At which biaxial strain in the (0001) plane does the maximum zone-centre phonon frequency without LO shift of CuRhO2 (R-3m) come to 662.30 cm⁻¹, within 0.20 cm⁻¹? We determine this with PBE in VASP. Only the settings 0, +1.2, +2.4 and +3.6 % are open to calculation.

A first calculation at 0 % gives 654.63 cm⁻¹.
A first result below the target at the outermost setting leaves only one direction open. The search therefore turns to +2.4 % and finds 661.73 cm⁻¹.
The last step goes the right way but not far enough, so we continue to +3.6 % and obtain 662.64 cm⁻¹.
The target of 662.30 cm⁻¹ lies between the results for +2.4 % and +3.6 %, two neighbouring settings, but neither result falls within the tolerance. The closer of the two is +3.6 %, with 662.64 cm⁻¹. A straight line between both results reaches the target at about +3.2 %.